I look for a density of 4.869 g/cm³, within 0.090 g/cm³, among 13 crystals that contain arsenic. The calculations are done with PET-OMat-S in UPET, one crystal at a time. What I have to start with is the mean atomic mass of each candidate, listed below.

| candidate | structure | mean atomic mass (u) |
|---|---|---|
| Al2Ga2BiAs3 | Fmm2 | 78.39 |
| Ca6As3BrCl2 | P31m | 51.34 |
| LiNiAsO4 | I-4 | 29.22 |
| Ba2Ca3As2O2 | I4/mmm | 64.08 |
| Al3Ga2In3As2P6 | P1 | 56.28 |
| Ga2InAs2P | Imm2 | 72.51 |
| AlGaB4As6 | Cm | 49.12 |
| Ga3B2SbAs3N3 | P31m | 51.61 |
| CdSnAsP | Cc | 84.25 |
| Al4As2PN | Cm | 37.84 |
| AlIn5As6 | Cm | 87.55 |
| B2SbAs | R3m | 54.58 |
| Na2AuAs | Cmcm | 79.47 |

Earlier results for crystals that contain arsenic show that those with a higher mean atomic mass mostly have a higher density. I use this to guide my choice. My first choice is Al4As2PN, with a result of 3.323 g/cm³. The value falls short, so I look for a higher mean atomic mass and pick Ba2Ca3As2O2, at 64.08 u. Its result is 4.196 g/cm³. A linear estimate from the last two runs gives a mean atomic mass of about 84.31 u. The closest candidate still available is CdSnAsP, at 84.25 u, and it comes out at 5.026 g/cm³. From a linear estimate based on the last two results, the target should lie near a mean atomic mass of 80.43 u. The closest remaining candidate is Na2AuAs (79.47 u). It gives 5.641 g/cm³. The rule of thumb does not hold for Na2AuAs, whose result moved away from the target. Evidently the mean atomic mass is not everything. The search goes on. Since the value lies above the target, I choose a crystal with a lower mean atomic mass. This is Ga2InAs2P (72.51 u), which gives 4.894 g/cm³. Ga2InAs2P meets the target of 4.869 g/cm³ with 4.894 g/cm³, after five runs.